Finding the biaxial strain in its plane at which GeSe (single layer) reaches a target maximum zone-centre phonon frequency without LO shift

We sought the biaxial strain in its plane at which the maximum zone-centre phonon frequency without LO shift of GeSe (single layer) reaches 243.09 cm⁻¹, within 0.60 cm⁻¹, using PBEsol calculations in GPAW. Only the settings -2, -1, 0, +1 and +2 % are accessible in the present set of runs.

Our initial setting of 0 % gives 238.56 cm⁻¹.

This is too low. Since one run does not show which direction to take, a second run was made at +1 %, giving 241.15 cm⁻¹.

Linear estimation from the last two results places the target near +1.7 %, so we ran +2 %, which yields 243.42 cm⁻¹.

With 243.42 cm⁻¹ at +2 %, the search ends after three runs.